The question addressed is which pressure gives Al10WMo (P312) a density of 5.408 g/cm³ to within 0.030 g/cm³. The answer comes from a series of LDA calculations in VASP. No runs can be made between the listed settings, which are 0, 4, 8, 12 and 16 GPa.

The initial run is made at 0 GPa and returns 5.109 g/cm³. The value obtained so far is too low. Because pressure raises the density, the search moves to 4 GPa, which gives 5.255 g/cm³. Following a straight line through the previous two runs, the target should lie near 8.2 GPa. The nearest setting that can be used is 8 GPa, and it yields 5.390 g/cm³. This result lies within the tolerance around the target of 5.408 g/cm³, so the search stops here after three runs.